Finding a crystal with a given band gap among crystals of four elements

Here the task was to find, among 9 crystals of four elements, a crystal with a band gap of 3.94 eV (tolerance 0.20 eV). We worked through them one by one with evGW0@r2SCAN calculations in VASP. We did not relax the structures in these runs. That had been done beforehand with r2SCAN.

This was the mean atomic mass we already knew for each candidate:

| candidate | structure | mean atomic mass (u) |
|---|---|---|
| Zn2Si2As3P | C2 | 55.3 |
| SrCaZr2O6 | P4/mmm | 40.6 |
| GaAg2BiS4 | I-42m | 77.8 |
| ZrHf2TiO8 | C2/m | 52.0 |
| Ba2ZrSnO6 | Fm-3m | 58.1 |
| K2TaNbO6 | P4/mmm | 44.8 |
| Sc2CuAgO4 | P-6m2 | 40.7 |
| LaYSc2O6 | P4/mmm | 41.4 |
| MgZnW2N4 | Imm2 | 64.2 |

The choice was guided by earlier results for crystals of four elements, where those with a higher mean atomic mass mostly had a smaller band gap. We picked Zn2Si2As3P to start with, and it came out at 1.74 eV. Since the result was below the target, we moved to a lower mean atomic mass and took SrCaZr2O6 (40.6 u), which gave 5.42 eV. The linear estimate from the last two results gave a mean atomic mass of about 46.5 u for the target. Nearest among the rest was K2TaNbO6, at 44.8 u, with a result of 2.93 eV. From the last two results, a straight line gave about 43.1 u as the mean atomic mass to aim for. Among the remaining crystals LaYSc2O6 was closest, at 41.4 u, and it gave 3.97 eV. That matched the target of 3.94 eV, and the search ended after four runs.